**Tuning the mean nearest-neighbour distance of KNbO3 (cubic perovskite) by strain along [111] under uniaxial stress**

At which strain along [111] under uniaxial stress does the mean nearest-neighbour distance of KNbO3 (cubic perovskite) come to 2.170 Å, within 0.001 Å? We answer this with PBE calculations in GPAW 26.7.0. Runs are available at -1.2, 0, +1.2 and +2.4 % and at no other setting.

The search begins at 0 %, which gives 2.176 Å.

It is known that stretching a crystal usually moves its atoms apart. As the present result is too high, the search continues with -1.2 % and finds 2.169 Å.

The result lies within the tolerance, which ends the search after two runs.